**Finding the biaxial strain in the (0001) plane that gives MgTi2ZnO6 (R3) a chosen mean nearest-neighbour distance**

At which biaxial strain in the (0001) plane does the mean nearest-neighbour distance of MgTi2ZnO6 (R3) reach 1.9051 Å, within 0.0006 Å? Calculations with PET-MAD-S 1.6 in UPET 0.3.1 answer this. Calculations are available only at -0.5, 0, +0.5 and +1 %.

A first calculation at +1 % yields 1.9098 Å. The result so far was too high. Since stretching a crystal usually moves its atoms apart, the next run used 0 %. It gave 1.9010 Å.

A linear estimate from the last two runs puts the target near +0.47 %. The closest setting is +0.5 %, which gives 1.9054 Å. This is within the tolerance, and the search ended.